Using PBE in FLEUR MaX-R8.1, we look for the biaxial strain in the (001) plane at which the density of states near the Fermi level of Fe4CoNi4Pt (Pm) equals 0.80 states/eV per atom to within 0.01 states/eV per atom. Keep in mind that calculations are available only at 0, +1.5, +3 and +4.5 %, so the answer has to be one of these settings.

The first run, at 0 %, gives 0.77 states/eV per atom. A value that is too low at an extreme setting leaves only one direction open. Accordingly, +1.5 % was examined next, and it gave 0.82 states/eV per atom. Neither 0 % nor +1.5 % gives a result within the tolerance, although the target of 0.80 states/eV per atom lies between them and they are adjacent settings. The closest result is the one for +1.5 %, namely 0.82 states/eV per atom. A straight-line estimate between the two places the target at about +0.9 %.